# Search among crystals that contain gallium by effective hole mass

Calculations with r2SCAN in GPAW 26.7.0, done for one candidate at a time, are used to find which of 15 crystals that contain gallium has an effective hole mass of 1.11 mₑ, within 0.04 mₑ. Geometries come from an earlier relaxation with PBEsol.

The table below lists the minimum direct gap of each candidate, taken from earlier calculations.

| candidate | structure | minimum direct gap (eV) |
|---|---|---|
| Ga5InP6 | Pmm2 | 1.780 |
| YAlGa2O6 | R3 | 4.154 |
| Ga2CdS4 | spinel | 2.141 |
| Sc2GaBN4 | Pm | 2.260 |
| AlGa2Sb3 | P3m1 | 0.715 |
| Ga2InAsP2 | P3m1 | 1.186 |
| Al2GaAs3 | Cc | 2.057 |
| GaInN2 | R3m | 0.559 |
| GaInP2 | Cm | 1.567 |
| Al2GaIn3P6 | P3m1 | 1.245 |
| AlGa2N3 | I-4m2 | 3.076 |
| BaLiGaP2 | I-4m2 | 0.761 |
| Al2Ga4AsP5 | Cm | 1.829 |
| Ga4As3P | Pc | 1.342 |
| Ga4SbAsP2 | Pmm2 | 0.826 |

In earlier results for crystals that contain gallium, those with a larger minimum direct gap were mostly the ones with a larger effective hole mass. This is used to pick the next candidate.

The first candidate is Ga4SbAsP2, with an effective hole mass of 0.17 mₑ. Since the result is too low, the next candidate has a larger minimum direct gap. Sc2GaBN4, with 2.260 eV, gives 1.09 mₑ. This is the crystal that was looked for, and the search ends here.